Which of the crystals of space group Pm-3m has the wanted elastic constant C44

The search covers 11 crystals of space group Pm-3m. The goal is an elastic constant C44 of 30.72 GPa, within 6.00 GPa. Each candidate is calculated in turn with PBE in VASP.

The candidates and their mean nearest-neighbour distances from earlier calculations are listed in the table.

| candidate | mean nearest-neighbour distance (Å) |
|---|---|
| GaIn3N4 | 2.313 |
| ScGe4Sn3 | 2.878 |
| Sn4Se3S | 3.007 |
| GaIn3Br3 | 3.017 |
| Sc3AlC | 2.443 |
| Na3SI | 2.880 |
| ScAl3N4 | 2.109 |
| Cu4Br3Cl | 2.673 |
| Zr4CN3 | 2.312 |
| Sr3SnO | 2.805 |
| ZrRu3C | 2.214 |

The candidates are crystals of space group Pm-3m. In earlier results for such crystals, a larger mean nearest-neighbour distance mostly went with a lower elastic constant C44. This rule guides the search. The first calculation, for GaIn3N4, gives 123.87 GPa. The result lies above the target. Next is Sr3SnO, with a larger mean nearest-neighbour distance of 2.805 Å. It gives 38.43 GPa. A straight line through the last two results reaches the target at a mean nearest-neighbour distance near 2.849 Å. The closest candidate still left is ScGe4Sn3 (2.878 Å), which gives 3.81 GPa. The expected range for the mean nearest-neighbour distance is 2.805 Å to 2.878 Å. It follows from the results so far and the rule that guided the search. No untried candidate lies inside it. The closest result was Sr3SnO's, at 38.43 GPa. The search ends here.